### Sb2Te3 (R-3m): strain along [1-100] under uniaxial stress needed for a chosen mean nearest-neighbour distance

For Sb2Te3 (R-3m), the strain along [1-100] under uniaxial stress is varied until the mean nearest-neighbour distance is 3.0317 Å within 0.0006 Å. Each run is a MACE-MPA-0+D3(BJ) calculation in MACE. Calculations are available at -1.6, -0.8, 0, +0.8 and +1.6 % and at no other settings.

The first run, at 0 %, gives 3.0373 Å. Stretching a crystal usually moves its atoms apart. With the current value too high, that points to -1.6 %, which gives 3.0269 Å.

A linear estimate from the last two runs points to about -0.86 %. The closest available setting, -0.8 %, gives 3.0320 Å. The search ends with this run, as the result lies within the tolerance.